For KYS2 (R-3m), the aim is a density of 3.105 g/cm³, within 0.006 g/cm³. The biaxial strain in the (0001) plane is varied, and each setting is calculated with SevenNet-l3i5+D3(BJ) in SevenNet. The accessible settings are limited to -1.5, -0.75, 0, +0.75 and +1.5 %.

Starting at 0 %, the calculation returns 3.160 g/cm³. So far the value is too high. The relevant fact is that stretching a crystal usually lowers its density. Accordingly, +1.5 % is tried next. Its result is 3.106 g/cm³. This result is within the tolerance. No further run is needed.